Selecting among crystals that contain zirconium by their minimum direct gaps

This search targets a minimum direct gap of 3.94 eV (within 0.20 eV) among 14 crystals that contain zirconium. I calculate candidates one by one with HSE06@PBE in GPAW. All structures were relaxed with PBEsol prior to the calculations reported here.

For guidance, the table below gives the known mean atomic mass of each candidate.

| candidate | structure | mean atomic mass (u) |
|---|---|---|
| Mg2ZrO4 | Imma | 29.1 |
| Cs2ZrI3Cl3 | R3m | 93.8 |
| ZrHf3S8 | P-4m2 | 73.6 |
| ZrSn2N4 | R3m | 55.0 |
| ZrHfSe4 | P-4m2 | 97.6 |
| ZrHf2SnO8 | P1 | 57.9 |
| ZrSi3O8 | C2 | 25.3 |
| BaCaZr2O6 | Cmmm | 45.6 |
| ZrGeO4 | P-4m2 | 38.0 |
| BaZrO3 | I4/mcm | 55.3 |
| Zr4HfO10 | I4/m | 46.9 |
| ZrHfPb2O6 | I4/m | 78.0 |
| ZrSiO4 | P2_12_12 | 30.6 |
| ZrSn3S8 | R-3m | 58.7 |

Since earlier results for crystals that contain zirconium mostly pair a higher mean atomic mass with a smaller minimum direct gap, I use the mean atomic mass to pick which candidate to try.

ZrHfSe4 is calculated first and gives 1.20 eV. Too low. A crystal with a lower mean atomic mass comes next, namely ZrSn3S8 at 58.7 u, which gives 1.60 eV. Since the value is too low, the next candidate should have a lower mean atomic mass. I take ZrSiO4 (30.6 u), which yields 5.24 eV. A linear estimate from the last two points gives a mean atomic mass of about 40.6 u. I therefore calculate ZrGeO4, with 38.0 u the closest remaining, and get 2.54 eV. I stopped the search once no untried candidate remained with mean atomic mass between 30.6 u and 38.0 u, the range implied by my results and by the search rule. In total I made four runs. The closest I came was ZrSiO4's 5.24 eV.